Which of 12 crystals that contain aluminium has a volume per atom of 11.6 Å³, within 0.6 Å³? We calculate the volume per atom one candidate at a time with r2SCAN+D3(BJ) in VASP.

Known values of mean atomic mass for all candidates are given below.

| candidate | structure | mean atomic mass (u) |
|---|---|---|
| AlIn2P3 | I-4m2 | 58.26 |
| Al2BP3 | P3m1 | 26.28 |
| Al3Sb2As | I-4m2 | 66.56 |
| AlGa2Tl3Se3S3 | Cm | 92.72 |
| AlAu | R-3m | 111.98 |
| MgAl2H8 | P-3m1 | 7.85 |
| AlIn4Sb2As3 | R3m | 95.45 |
| AlGaB2N4 | Cm | 21.79 |
| Al3B3AsN5 | Cm | 21.53 |
| Al2CdSnO6 | P-3m1 | 38.11 |
| AlGaInAs3 | P3m1 | 72.72 |
| AlSb2P3 | I-4m2 | 60.57 |

The choice is guided by earlier results for crystals that contain aluminium: those with a higher mean atomic mass mostly have a larger volume per atom.

The first candidate, Al3B3AsN5, gives 12.4 Å³.

The result exceeds the target. Next is MgAl2H8, with a lower mean atomic mass of 7.85 u, which yields 12.0 Å³.

The search stops here: this is the crystal sought.